We want the pressure that brings the mean nearest-neighbour distance of Al2SeS (R3m) to 2.3503 Å, give or take 0.0020 Å. Calculations with LDA, run in CP2K, are used to find it. The set-up allows 0, 1.5, 3 and 4.5 GPa only, so any answer has to come from one of these.

A first calculation at 0 GPa comes out at 2.3631 Å. 3 GPa was chosen next because pressure usually brings the atoms closer together and the last value was too high. It comes out at 2.3405 Å.

The last two runs, joined by a straight line, point to roughly 1.7 GPa. Running at 1.5 GPa, the nearest available, gives 2.3513 Å. Inside the tolerance, so no further runs are needed. Three runs in all.